Finding the strain along a shortest lattice vector under uniaxial stress that gives As4Se3S3 (single layer) a target band gap

Question: at which strain along a shortest lattice vector under uniaxial stress does the band gap of As4Se3S3 (single layer) come to 1.82 eV, within 0.01 eV? I answer it with PBEsol calculations in GPAW with local orbitals. Runs are possible at 0, +1, +2 and +4 % only.

At +2 % the result is 1.86 eV. Above the target. To find the direction, I add a run at 0 %. It gives 1.78 eV. From a straight line through the last two runs: about +1.0 %. Next run at +1 %, the closest I can use. Result: 1.82 eV. That is within the tolerance, so I stop here.